We want the share of Ta replaced by V at which TaN (WC type) has a density of 12.8 g/cm³, give or take 0.4 g/cm³. The runs below use HSE06 in the unnamed code. Only the following settings are available for the runs: 0, 33.3, 66.7 and 100 %.

I started at 100 %, which gives 6.5 g/cm³.

Too low on the first try, and that try was already at one end of the range. So the remaining candidates all lie on one side, and the next run uses 33.3 %, giving 12.6 g/cm³. That meets the target within the tolerance, and the search ends here.